**Locating a required density of states near the Fermi level among crystals that contain tellurium**

This experiment searches 12 crystals that contain tellurium for a density of states near the Fermi level of 1.0 states/eV per atom, with a tolerance of 0.1 states/eV per atom. The density of states near the Fermi level of each candidate is obtained separately with PBE in ABINIT. The structures used here come from an earlier relaxation carried out with PBEsol. The mean atomic mass of each candidate is already known and is listed below.

\begin{tabular}{lr}
\hline
candidate & mean atomic mass (u) \\
\hline
ZnCrTe2 (R-3m) & 93.14 \\
Sc4Te2Se (R-3m) & 73.43 \\
Sc6VTe2 (P-62m) & 63.99 \\
FeTe2 (Pnnm) & 103.68 \\
ZnCoTe2 (R-3m) & 94.88 \\
Sc6NiTe2 (P-62m) & 64.85 \\
AuSbTe2 (R3m) & 143.48 \\
CrFeTe2 (P-3m1) & 90.76 \\
PtSnTe4 (P2/m) & 137.36 \\
ZnFeTe2 (P-3m1) & 94.11 \\
MnFeTe2 (P-3m1) & 91.50 \\
Sc6CoTe2 (P-62m) & 64.87 \\
\hline
\end{tabular}

Among crystals that contain tellurium, earlier calculations indicate that a higher mean atomic mass usually goes with a lower density of states near the Fermi level, and the search is guided accordingly. First to be calculated is PtSnTe4, with 0.4 states/eV per atom. This is too low, so a crystal with a lower mean atomic mass is taken next: FeTe2, with 103.68 u. It gives 0.1 states/eV per atom. FeTe2 does not follow the working rule: its result lies further from the target. The mean atomic mass cannot be the whole story, so the search proceeds. Since the value lies below the target, Sc6NiTe2 is chosen for its lower mean atomic mass of 64.85 u. Its result is 1.3 states/eV per atom. A straight line through the last two results puts the target at a mean atomic mass of about 74.56 u. Of the remaining candidates, Sc4Te2Se (73.43 u) comes nearest, and it gives 1.0 states/eV per atom. This crystal is therefore the one sought, and no further candidates are examined.